This search asks which biaxial strain in the (11-20) plane gives ZrBeSi (P6_3/mmc) a maximum zone-centre phonon frequency without LO shift of 683.1 cm⁻¹, with a tolerance of 3.0 cm⁻¹. The answer comes from a series of calculations with LDA in VASP 6.6.1. Only -3, -2, -1 and 0 % are available as settings for the runs, and any answer must be chosen from among them.

We begin with a first run at -2 %, which gives 721.5 cm⁻¹. So far the result is too high. With only one point we do not know which way the setting should move, so a second run at 0 % follows, giving 684.5 cm⁻¹. That result is close enough to the target, 683.1 cm⁻¹, and the search ends after two runs.